The question here was which of the 8 crystals that contain hafnium reaches a band gap of 3.973 eV to within 0.100 eV. I used PBEsol in CP2K and calculated the candidates one after the other.

From earlier calculations, I already knew the formation energy of each candidate. These values are listed here:

| candidate | structure | formation energy (eV/atom) |
|---|---|---|
| HfTiN2 | C2/m | -2.02 |
| Hf4CoP | P4/mcc | -0.68 |
| Hf3Rh3SiGe2 | P-6 | -0.92 |
| HfSiC2 | P3m1 | -0.10 |
| LuHf | WC type | -0.01 |
| Hf2TiSiO8 | Cmm2 | -3.25 |
| Zr2HfTiO8 | P-42m | -3.47 |
| ZrHfO4 | Pc | -3.62 |

Among crystals that contain hafnium, a higher formation energy mostly goes with a smaller band gap, according to earlier results. This helped me decide which candidate to try.

1. My first calculation was for HfTiN2, with a result of 0.000 eV.
2. This was too low, so I chose a crystal with a lower formation energy next: ZrHfO4, whose formation energy is -3.62 eV/atom. It gave 3.924 eV.

This crystal is the one I was looking for, so the search ended there.